We ask at which thickness of a film with (001) faces the surface energy of PbF2 (P2_12_12_1) reaches 0.222 J/m², within 0.005 J/m². We answer this with PBEsol calculations in VASP 6.6.1. Calculations are available only at 4, 8, 12.1 and 16.1 Å.

We start at 16.1 Å. This gives 0.327 J/m². Starting from the end of the range gives a value that exceeds the target. All remaining settings lie on one side. The next choice is 12.1 Å, giving 0.323 J/m². The last step approached the target without reaching it. We push on to 4 Å and obtain 0.222 J/m². The target, 0.222 J/m², is thus met within the tolerance. In total the search took three runs.